Adjusting the biaxial strain in the (001) plane to reach a wanted volume per atom in V4Zn5 (I4/mmm)

We want the biaxial strain in the (001) plane at which V4Zn5 (I4/mmm) has a volume per atom of 13.57 Å³. A deviation of up to 0.02 Å³ is acceptable. The calculations use PBEsol in VASP. Only the settings -1.6, -0.8, 0, +0.8 and +1.6 % are available for the calculations.

A first calculation at 0 % yields 13.40 Å³.

Physics helps here: stretching a crystal usually gives it more volume. The current value is too low. So we move to +1.6 %. Its result is 13.57 Å³.

The tolerance is met. The search took two runs.